# Screening crystals of space group Cm for a target volume per atom

We search 10 crystals of space group Cm for a volume per atom of 15.1 Å³, within 0.6 Å³, running r2SCAN in VASP on a single candidate at each step. The following table gives the mean atomic mass of the candidates, known before the search.

```
candidate       mean atomic mass (u)
Sc2AlInN4                      35.97
Pb7Te3Se3S                    150.16
In6Sb2As2PN                    93.94
GaB3P4                         28.26
YScGa4N6                       41.40
Zn3Cd5Te2Se2S4                 81.22
Zr5HfCN5                       59.72
Al3GaIn2Sb3As3                 80.86
Nb2SnPb3O9                     71.34
KPH2SeO3                       24.88
```

The choice follows a trend in earlier results for crystals of space group Cm: where the mean atomic mass is higher, the volume per atom is mostly larger as well. First, we calculate YScGa4N6 and obtain 12.8 Å³. This is too low, so the next candidate has a higher mean atomic mass: Zr5HfCN5, at 59.72 u. It gives 12.1 Å³. The value for Zr5HfCN5 departs from the target instead of approaching it, so the mean atomic mass alone does not guide the search reliably. Further candidates follow. Since the value is too low, the next choice is Nb2SnPb3O9, with a higher mean atomic mass of 71.34 u. The calculation returns 15.2 Å³. This meets the target of 15.1 Å³, and the search stops after three runs.